# Screening crystals that contain indium for a chosen mean nearest-neighbour distance

Our task is to find, among 8 crystals that contain indium, a crystal with a mean nearest-neighbour distance of 2.6572 Å, within 0.0200 Å. Each candidate is calculated in turn with PET-OMat-S, using UPET. As a guide, the following table gives the known mean atomic mass of each candidate.

| candidate | mean atomic mass (u) |
|---|---|
| InAlN2 (Pna2_1) | 42.45 |
| InAuSn3 (Cc) | 133.58 |
| Zr2InNi2 (P4/mbm) | 82.93 |
| GaIn2Sb2As (Pmn2_1) | 102.97 |
| SrInH3 (cubic perovskite) | 41.09 |
| AlIn2Sb3 (P3m1) | 103.65 |
| TaInAs (C2) | 123.56 |
| AlInAs2 (Pmc2_1) | 72.91 |

Earlier results for crystals that contain indium show that those with a higher mean atomic mass mostly have a larger mean nearest-neighbour distance, and this guides our choice among the candidates.

The first candidate is AlIn2Sb3, and the calculation gives a mean nearest-neighbour distance of 2.7803 Å. This is too high, so a crystal with a lower mean atomic mass is chosen next: Zr2InNi2, with a mean atomic mass of 82.93 u. It gives 2.6604 Å. With this result inside the tolerance, we have found the crystal we were looking for.